The search covers 11 films that contain sulfur, of which one with an electron affinity of 4.148 eV, to within 0.090 eV, is required. Each candidate is calculated individually with PBE in GPAW 26.7.0. The candidates, together with their band gaps from earlier calculations, are listed below.

```
candidate          crystal structure                     film  band gap (eV)
BiS2(001)                       C2/m                    4.4 Å            1.5
Zn2Hg2SeS3(11-20)               P3m1                   10.2 Å            1.2
Zn3SeS2(10-10)                     –  10 Å, Se at the surface            1.8
Mg3Se2S(11-20)                  P3m1                    8.3 Å            2.9
ZnCdHg2S4(010)                    Cm                   10.3 Å            1.1
Hg2SeS(10-10)                 P6_3mc                    7.5 Å            0.4
Ba2SO(11-20)                    P3m1                    9.2 Å            2.1
Pb5Se2S3(010)                   Immm                   12.2 Å            1.2
ZnCd2S3(11-20)                  P3m1                    4.1 Å            2.3
GaCuS2(100)                   Pmn2_1                    5.7 Å            1.0
SrCaTeS(11-20)                   R3m                   11.0 Å            1.7
```

For films that contain sulfur, earlier results suggest that a larger band gap usually accompanies a smaller electron affinity, and the candidates are chosen with this in mind. The first candidate is GaCuS2(100), for which the electron affinity comes out as 4.351 eV. This result is too high, so a crystal with a larger band gap is taken next: ZnCdHg2S4(010), with a band gap of 1.1 eV. It gives 4.684 eV. Against the expected tendency, ZnCdHg2S4(010) lies further from the target than before. The band gap evidently does not determine the outcome on its own, and the search proceeds. Being too high, this value points to a crystal with a larger band gap. BiS2(001), with 1.5 eV, is calculated next and gives 4.103 eV. Accordingly, this is the crystal that was looked for, and no further candidates need be examined.